## Which of the crystals that contain indium has the wanted effective hole mass: work so far

We are looking for a crystal among 13 crystals that contain indium whose effective hole mass is 1.9 mₑ, to within 0.1 mₑ. Each candidate is calculated with PW91 in GPAW, one after the other. Before these calculations, the structures had already been relaxed with PBEsol.

Earlier calculations already give the minimum direct gap for every candidate. These values are collected here.

| candidate | structure | minimum direct gap (eV) |
|---|---|---|
| ScInSi2O7 | C2 | 3.71 |
| Sc2InN3 | P-3m1 | 2.12 |
| Al2GaInSbAs3 | Amm2 | 0.49 |
| AlGaInP3 | Imm2 | 1.51 |
| YGa2InN4 | P3m1 | 0.83 |
| SrLaInO4 | I4mm | 3.74 |
| GaInO3 | R3c | 1.87 |
| GaIn3P4 | P-43m | 0.83 |
| AlGaIn2O6 | R3 | 2.35 |
| Al3InSn2O8 | Cm | 1.69 |
| AlInO3 | R-3c | 2.20 |
| AlGaInAs3 | Imm2 | 0.50 |
| AlGaIn2O6 | P-6m2 | 2.19 |

Within crystals that contain indium, earlier results link a larger minimum direct gap to a larger effective hole mass in most cases. This relation shapes the choice of candidates.

1. The first candidate is AlInO3, and its effective hole mass comes out as 6.1 mₑ.
2. The result is above the target, which points to a crystal with a smaller minimum direct gap. Next is AlGaInAs3 (0.50 eV), giving 0.1 mₑ.
3. Since the value is too low, we picked Al3InSn2O8, which has a larger minimum direct gap of 1.69 eV. The result is 1.0 mₑ.
4. Too low. We therefore moved to a larger minimum direct gap and took AlGaIn2O6 (P-6m2), with 2.19 eV. It yields 1.8 mₑ.

The result lies close enough to 1.9 mₑ, which makes this crystal the one we wanted. The search ended after four runs.